Aim: the biaxial strain in the (0001) plane that brings the effective electron mass of KLiNb2O6 (R3m) to 1.878 mₑ, within 0.008 mₑ. Method: r2SCAN in VASP. I can run the calculations only at the following settings: -1.6, -0.8, 0, +0.8 and +1.6 %.

My first calculation is at 0 %, with a result of 1.950 mₑ. The result exceeds the target. To see which way to move, I make a second run at -0.8 %, which gives 2.002 mₑ. A straight line through the last two runs reaches the target at about +1.11 %. The nearest available setting is +0.8 %, which gives 1.897 mₑ. Moving in the same direction, I run next at +1.6 % and obtain 1.855 mₑ. No available setting meets the tolerance. The target of 1.878 mₑ lies between the results for +0.8 % and +1.6 %, which are neighbouring settings, but neither result is close enough. The closer of the two is +0.8 %, at 1.897 mₑ. A straight line between the two results reaches 1.878 mₑ at about +1.16 %.